Matching a required maximum gap near the Fermi level within a set of boron-doped crystals

For 14 boron-doped crystals, the aim is to find one with a maximum gap near the Fermi level of 3.669 eV (tolerance 0.100 eV). The maximum gap near the Fermi level was obtained one candidate at a time, using PBE in VASP 6.6.1. The following table lists the previously calculated distance to the site's neighbours of each candidate.

\begin{tabular}{lrrr}
\hline
candidate & crystal structure & defect & mean distance to neighbours (Å) \\
\hline
Si2GeO6 & C2 & B-doped, cell of 36 atoms & 1.48 \\
SiC4 & R3m & B-doped, cell of 40 atoms & 1.84 \\
Zn6SeS5 & P3m1 & B-doped, cell of 36 atoms & 1.99 \\
Al2GaN3 & R3 & B-doped, cell of 48 atoms & 1.67 \\
ZnBeO2 & P3m1 & B-doped, cell of 36 atoms & 1.55 \\
Si3GeC4 & P3m1 & B-doped, cell of 32 atoms & 1.97 \\
Si7Ge3 & R3m & B-doped, cell of 30 atoms & 2.12 \\
LiC & Immm & B-doped, −1.5\% biaxial strain in the (100) plane, cell of 32 atoms & 1.37 \\
NaYC2O6 & C2 & B-doped, cell of 30 atoms & 1.37 \\
Si3SnC4 & P-43m & B-doped, cell of 32 atoms & 2.04 \\
Si3N4 & I-43d & B-doped, cell of 28 atoms & 1.61 \\
SiGeO4 & P2\_1 & B-doped, cell of 24 atoms & 1.47 \\
BeBr2 & P3\_121 & B-doped, cell of 27 atoms & 2.31 \\
Si5SnC6 & Cm & B-doped, cell of 24 atoms & 2.00 \\
\hline
\end{tabular}

Earlier results for boron-doped crystals indicate that those with a larger distance to the site's neighbours mostly have a smaller maximum gap near the Fermi level, and the choice was guided by this.

For B-doped NaYC2O6, taken as the first candidate, 4.459 eV is obtained. The value is too high. A candidate with a larger distance to the site's neighbours, B-doped ZnBeO2 at 1.55 Å, was calculated next and yields 1.922 eV. Taking the last two results as a straight line, the target corresponds to a distance to the site's neighbours of roughly 1.43 Å. B-doped SiGeO4 (1.47 Å) is the nearest remaining candidate, and 3.652 eV is obtained for it. This is therefore the crystal that was being looked for, with the target of 3.669 eV met within tolerance.